Among 8 crystals of space group R3m that contain oxygen, which one has a minimum direct gap of 0.7 eV, within 0.1 eV? To answer this, we calculate the minimum direct gap with vdW-DF-C09 in SIESTA, one candidate after another. The volume per atom of each candidate is known from earlier calculations. The values are listed below.

| candidate | volume per atom (Å³) |
|---|---|
| BaTiO3 | 12.74 |
| SrHfO2 | 18.17 |
| NaCNO | 13.84 |
| LiSbSO | 16.12 |
| MgAlGaO4 | 10.50 |
| LiSbSeO | 17.30 |
| MgSn7O8 | 18.13 |
| SrZrO2 | 18.58 |

Earlier results suggest a rule that holds for crystals of space group R3m that contain oxygen. Where the volume per atom is larger, the minimum direct gap is mostly smaller. We follow this rule in choosing candidates.

The starting candidate is LiSbSeO. The value obtained is 2.0 eV. The result lies above the target. We therefore turn to a crystal with a larger volume per atom: SrZrO2, at 18.58 Å³. Its value is 0.7 eV. With this result the target is met. The search ends here.